**Step by step: setting the mean nearest-neighbour distance of Si3Ge4Sn (P-43m) with the biaxial strain in the (111) plane**

Here we search for the biaxial strain in the (111) plane that gives Si3Ge4Sn (P-43m) a mean nearest-neighbour distance of 2.457 Å, to within 0.001 Å. The calculations are done with CHGNet 0.3.0, using the chgnet package. The settings available to us are limited to -2.25, -1.5, -0.75 and 0 %, so the search has to stay within these values.

The first run, at 0 %, gives 2.470 Å. Let us use what we know from physics. The current value is too high, and stretching a crystal usually moves its atoms apart. That points us toward -0.75 %, and the calculation gives 2.465 Å. The last two runs define a straight line, and that line reaches the target near -1.95 %. The closest setting on offer is -2.25 %. It gives 2.452 Å. A straight line through the last two runs reaches the target at about -1.67 %. The nearest setting available is -1.5 %, and it gives 2.457 Å. This is close enough to the target of 2.457 Å, so the search ends after four runs.